The task is to find the biaxial strain in the (110) plane at which MgAuPd6 (P4/mmm) has a volume per atom of 15.84 Å³. A deviation of 0.04 Å³ is allowed. Each run uses PET-OMAD-S in UPET 0.3.1. The runs are limited to 0, +1.5, +3 and +4.5 %.

A first run at 0 % gives 15.00 Å³. So far the result is too low. Since stretching a crystal usually gives it more volume, we move to +3 %. The result is 15.54 Å³. By a straight line through the last two points, the target lies at about +4.7 %. We run at +4.5 %, the nearest setting. This gives 15.86 Å³. The tolerance is met. The search took three runs in total.

The next table collects the runs described so far. They are listed in the order they were made.

```
strain (%)	volume per atom (Å³)
0	15.00
3	15.54
4.5	15.86
```